The task is to find the strain along [010] under uniaxial stress that brings the uniaxial stress of BaSrHf2O6 (P4/mmm) to -2.5 GPa, within 0.5 GPa. Each run is a calculation with PBE in VASP. Only the settings -2, -1, +1 and +2 % are available for the calculations.

Start with a run at +2 %. This gives 4.7 GPa.

Physics helps here: more stretching needs more tensile stress. The current value is too high. So we move to -1 %. Its result is -2.4 GPa.

This lies within the tolerance, so we are done.